### Setting the lattice parameter c of SnO2 (rutile) by varying the share of Sn replaced by Na

For SnO2 (rutile), we look for the share of Sn replaced by Na that brings the lattice parameter c to 3.246 Å, within 0.004 Å. The runs are done with PET-OMat-S in UPET. Runs can only be done at 0, 6.25, 12.5 and 25 %. Nothing in between is available.

At 0 %, the first calculation yields 3.238 Å. Run 1 was at an end of the available range. The value was too low. The search continues on the one remaining side. Setting 6.25 % gives 3.248 Å. This meets the tolerance, which ends the search after two runs.